# Worked exercise: setting the density of states near the Fermi level of BaZrTe6 (Amm2) through the biaxial strain in the (001) plane

For BaZrTe6 (Amm2), the question was which biaxial strain in the (001) plane would bring the density of states near the Fermi level to 0.408 states/eV per atom, within 0.009 states/eV per atom. Runs with r2SCAN in the unnamed code were made to settle it. All crystal structures had been relaxed beforehand with PBE+D3(BJ). Only -3, -1.5, 0, +1.5 and +3 % were open to calculation, so the answer had to be chosen from among these values.

A first run was made at 0 %. It gave 0.357 states/eV per atom.

Too low, but one run alone did not reveal which way to move. A run at +1.5 % followed and gave 0.405 states/eV per atom.

With the result inside the tolerance around the target of 0.408 states/eV per atom, the search finished after two runs.